This search goes through 12 crystals that contain nitrogen to find one with a density of 4.288 g/cm³ within 0.500 g/cm³. The calculations use r2SCAN in the unnamed code, one crystal at a time. To guide the choice, the table below gives the known mean atomic mass of every candidate.

| candidate | structure | mean atomic mass (u) |
|---|---|---|
| Sr3BiN | Pm-3m | 97.17 |
| GaAl3N4 | P-4m2 | 25.84 |
| Ta4N5 | I4/m | 88.20 |
| ScAl7N8 | Cm | 21.62 |
| LuScN2 | P4/mmm | 61.98 |
| LuYN2 | P4/mmm | 72.97 |
| TaN | P-6m2 | 97.48 |
| B4AsN3 | Pmm2 | 20.02 |
| Si5CN8 | Pm | 18.89 |
| Mg3MoN4 | Pmn2_1 | 28.11 |
| TaN | rock salt | 97.48 |
| H4NF | P6_3mc | 6.17 |

Among crystals that contain nitrogen, a higher mean atomic mass has mostly gone together with a higher density in earlier results. The search uses this as a guide.

A first calculation, for H4NF, yields 1.011 g/cm³. The result lies below the target. We therefore move to a higher mean atomic mass and calculate GaAl3N4 (25.84 u), which yields 4.025 g/cm³. This crystal therefore meets the requirement, which completes the search.